# Matching a desired maximum zone-centre phonon frequency without LO shift within crystals that contain indium

Which of 10 crystals that contain indium has a maximum zone-centre phonon frequency without LO shift of 855 cm⁻¹, within 20 cm⁻¹? Candidates are calculated one at a time with HSE06 in the unnamed plane-wave code. The bulk modulus of each candidate is known from earlier calculations. The values are listed below.

| candidate | structure | bulk modulus (GPa) |
|---|---|---|
| InCu2Au | P4/mmm | 114.6 |
| InNi4Ge3 | Im-3m | 144.4 |
| InWO4 | Cmmm | 219.9 |
| Al5InAs6 | C222 | 72.6 |
| InIrO4 | I4_1md | 217.9 |
| InNiSn | I4/mmm | 89.8 |
| InMo3 | P4/mmm | 176.4 |
| InNiAuSn | P3m1 | 101.4 |
| In4AuPd | P4/mmm | 78.6 |
| In2Ni | P4/mmm | 89.2 |

For crystals that contain indium, earlier results link the bulk modulus to the maximum zone-centre phonon frequency without LO shift. Those with a higher bulk modulus mostly have a higher maximum zone-centre phonon frequency without LO shift. The search makes use of this trend.

Candidate 1 is InNiSn. Its maximum zone-centre phonon frequency without LO shift is 190 cm⁻¹. The result is below the target. A higher bulk modulus is chosen next: InWO4, with 219.9 GPa, which gives 841 cm⁻¹. This crystal is the one that was sought. Its value matches the target of 855 cm⁻¹ within the tolerance.